### Choice of the uniaxial strain along z for a wanted volume per atom in Ag (fcc)

The volume per atom of Ag (fcc) is to be brought to 16.37 Å³, within 0.04 Å³. The required uniaxial strain along z is found by runs with PBEsol, done in the unnamed plane-wave code. Calculations can be carried out at -4.96, -1.8, 0 and +0.14 %, and at no other settings.

The starting point is 0 %. There, 16.66 Å³ is found. The present value is too high. The side to search is set by a known relation: stretching a crystal usually gives it more volume. Accordingly -4.96 % is used. It yields 15.83 Å³. A straight line through the last two runs reaches the target at about -1.73 %. The nearest available setting is -1.8 %. It gives 16.35 Å³. With this, the tolerance is met after three runs. No further runs are made.